# Finding the biaxial strain in its plane that gives C (single layer) the maximum zone-centre phonon frequency without LO shift we want

At which biaxial strain in its plane does C (single layer) reach a maximum zone-centre phonon frequency without LO shift of 1519.52 cm⁻¹, within 10.00 cm⁻¹? We answer that by running PBEsol calculations in GPAW. Keep in mind that the choices are -2.4, -1.2, 0, +1.2 and +2.4 %. We can't do a run at any other setting.

We start at 0 % and get 1587.72 cm⁻¹. That's too high, and from one run we can't tell which way to go, so we try −2.4 %. It gives 1735.71 cm⁻¹. A linear estimate based on the last two runs says about +1.1 %. The nearest setting we have is +1.2 %, giving 1517.52 cm⁻¹. So we're within the tolerance, and that ends the search.